This report covers a search among 10 crystals of space group P-3m1 for an elastic constant C12 of 42.57 GPa within 0.90 GPa. Each candidate is calculated separately with LDA in CP2K.

Table of volumes per atom for all candidates, taken from earlier calculations:

```
candidate  volume per atom (Å³)
ZrTiSe2S2                 20.54
Sc2Ge2Te5                 27.12
Y2Ge2Te5                  29.30
Mo2Te3Se                  23.43
In2SeS                    26.75
In2Se2S                   23.78
Al2Ge2S5                  18.02
Al2Ge2Se5                 20.95
CaH2O2                     9.96
Al2Ge2Te5                 25.99
```

The choice of candidates follows a trend seen earlier for crystals of space group P-3m1. Where the volume per atom is larger, the elastic constant C12 is mostly lower.

First candidate: Sc2Ge2Te5. Calculated elastic constant C12: 22.07 GPa.

Since the result is below target, Al2Ge2S5 is chosen for its smaller volume per atom of 18.02 Å³. It gives 58.70 GPa.

A straight line through the last two results puts the target at a volume per atom of about 22.03 Å³. Of the remaining candidates, Al2Ge2Se5 (20.95 Å³) is nearest. It gives 43.43 GPa.

The value agrees with 42.57 GPa within tolerance, which identifies this crystal as the one being searched for.